So, for CsGeI3 (R3m): which biaxial strain in the (11-20) plane brings its minimum direct gap to 0.634 eV, to within 0.006 eV? We'll work it out with PBEsol, using PySCF. Keep in mind that the choices are -1, -0.5, 0, +0.5 and +1 %. We can't do a run at any other setting.

At +0.5 %, the result is 0.717 eV. That's too high, and from one run we can't tell which way to go, so we try +1 %. It gives 0.750 eV. We moved away from the target there, so next we go to 0 %, on the opposite side, which gives 0.691 eV. The linear estimate from the last two runs puts the target at about -0.97 %. At -1 %, the nearest option, we get 0.634 eV. That's within the tolerance of the target, so we can stop here.

The table below lists every run described so far, in the order it was made.

| strain (%) | minimum direct gap (eV) |
|---|---|
| 0.5 | 0.717 |
| 1 | 0.750 |
| 0 | 0.691 |
| -1 | 0.634 |